### Screening films that contain indium by ionisation energy

This search goes through 14 films that contain indium, calculating one ionisation energy at a time with PBEsol in Quantum ESPRESSO, until one comes within 0.03 eV of 4.99 eV.

From earlier calculations, the candidates have the following values of band gap.

| candidate | crystal structure | film | band gap (eV) |
|---|---|---|---|
| GaIn4As2P3(11-20) | R3m | 6.2 Å | 0.464 |
| InCuSe2(110) | I-42d | 10.2 Å | 0.532 |
| GaInBi2(11-20) | P3m1 | 4.6 Å | 1.080 |
| In3As2N(100) | Imm2 | 8.0 Å | 0.752 |
| InN(110) | zinc blende | 7.1 Å | 0.632 |
| In2CS(11-20) | P3m1 | 5.7 Å | 0.199 |
| TaInO4(001) | P2/c | 10.3 Å | 2.767 |
| In5SbP4(11-20) | R3m | 6.4 Å | 0.468 |
| In3SbAs2(11-20) | P3m1 | 4.4 Å | 1.328 |
| GaIn2P3(100) | Imm2 | 4.0 Å | 1.737 |
| AlGa2In2P5(010) | Cm | 5.9 Å | 0.488 |
| LiInO2(11-20) | R-3m | 9.5 Å | 1.585 |
| GaIn4As3P2(11-20) | R3m | 4.2 Å | 1.608 |
| YIn2N3(010) | Immm | 7.2 Å | 0.408 |

Among films that contain indium, earlier results suggest that the ionisation energy is mostly higher when the band gap is larger. The search makes use of this trend.

For GaIn4As3P2(11-20), the first candidate, the calculated ionisation energy is 5.27 eV. Too high. The next choice is In3SbAs2(11-20), with a smaller band gap of 1.328 eV, and it yields 5.00 eV. The search ends here, as this crystal matches what we were looking for.